Which biaxial strain in the (0001) plane gives ZrTiS4 (P-3m1) a minimum optical phonon frequency of 30 cm⁻¹, within 1 cm⁻¹? We find out by calculation with PBE+D3(BJ) in VASP 6.6.1. Only the settings -2.4, -1.2, 0, +1.2 and +2.4 % are open to us.

At −1.2 %, the first run yields 41 cm⁻¹.

The value lies above the target. One point does not fix the direction. So we try 0 % next, which gives 40 cm⁻¹.

The direction was correct. The step was too short. At +2.4 %, further along, the value is 30 cm⁻¹.

This meets the target within the tolerance. The search took three runs.

The table lists every run described above, in the order in which it was made.

```
strain (%),min. optical phonon at Γ (cm⁻¹)
-1.2,41
0,40
2.4,30
```